For FeCo2Si6 (P-3m1), we look for the strain along [0001] under uniaxial stress that brings the uniaxial stress to 1.8 GPa, within 0.4 GPa. The runs are done with PBEsol in VASP 6.6.1. Runs can only be done at -2, -1, +1 and +2 %. Nothing in between is available.

At +2 %, the first calculation yields 3.7 GPa. The value so far is too high. Since more stretching needs more tensile stress, the next run moves to +1 %, which gives 1.7 GPa. That is close enough to the target of 1.8 GPa, so the search stops here after two runs.